### Which strain along [001] under uniaxial stress gives NaLi2F3 (I4/mmm) the band gap we want

Here's the question. At what strain along [001] under uniaxial stress does the band gap of NaLi2F3 (I4/mmm) reach 7.377 eV, within 0.007 eV? We answer it with PBE calculations in VASP. The choices are -2, -1, 0, +1 and +2 %. Those are the only settings we can run.

Start with 0 %. It comes out at 7.329 eV.

That's too low. One run doesn't tell us which way to go. So we try -1 % next. It gives 7.358 eV.

The straight line through the last two results reaches the target near -1.7 %. So next is -2 %, the closest we have. That gives 7.380 eV.

That is within the tolerance. We stop here.

Here is the full list of runs, in the order they were done.

```json
[
  {"strain (%)": 0, "band gap (eV)": 7.329},
  {"strain (%)": -1, "band gap (eV)": 7.358},
  {"strain (%)": -2, "band gap (eV)": 7.380}
]
```